# Step by step: reaching a chosen volume per atom in Y5Ge3 (P6_3/mcm) by changing the pressure

We want to find the pressure at which Y5Ge3 (P6_3/mcm) has a volume per atom of 24.492 Å³, allowing 0.090 Å³ either way. Each run is a calculation with PET-OMat-S in UPET 0.3.1. Runs are available at 0, 1.5, 3 and 6 GPa and at no other settings.

The first run, at 1.5 GPa, gives 24.698 Å³.

The value so far is too high. We know that pressure lowers the volume per atom, so the next setting to try is 3 GPa. It gives 24.224 Å³. No setting reaches the target within the tolerance. The target of 24.492 Å³ lies between the results for the neighbouring settings 1.5 GPa and 3 GPa, but neither result is close enough. The closest is 1.5 GPa, with 24.698 Å³. A straight line between the two results reaches the target at about 2.2 GPa.